Finding the thickness of a film with (111) faces that gives K2Se (antifluorite) a target electron affinity

For K2Se (antifluorite), we look for the thickness of a film with (111) faces at which the electron affinity comes to 1.06 eV within 0.01 eV. All runs use HSE06@PBE and are done in GPAW 26.7.0. The crystal structures were relaxed beforehand with LDA. Runs can be done at 4.3, 8.6, 12.9 and 17.2 Å, but not at any setting in between or beyond.

A first calculation at 12.9 Å yields 1.08 eV.

We are above the target, and with only one run we cannot say which way to go. Trying 4.3 Å gives 1.20 eV.

The direction was wrong. Going to the other side, at 17.2 Å, gives 1.06 eV.

This result is close enough, so no further runs are needed.